The question addressed here is the biaxial strain in the (010) plane needed for the density of HfTiGe2O8 (C2/m) to reach 6.49 g/cm³ within 0.02 g/cm³. It is answered by r2SCAN calculations run in VASP. Calculations are available only at -2, -1, 0, +1 and +2 %.

A first calculation at 0 % yields 6.65 g/cm³. So far the value is too high. It is known that stretching a crystal usually lowers its density. The next run accordingly used +1 % and obtained 6.55 g/cm³. A straight line through the previous two results crosses the target at about +1.6 %. Taking the nearest available setting, +2 %, yields 6.46 g/cm³. No available setting meets the tolerance. The results for +1 % and +2 %, which are neighbours, bracket the target of 6.49 g/cm³ without reaching it. Of the two, +2 % comes closest at 6.46 g/cm³. Linear interpolation places the target at about +1.7 %.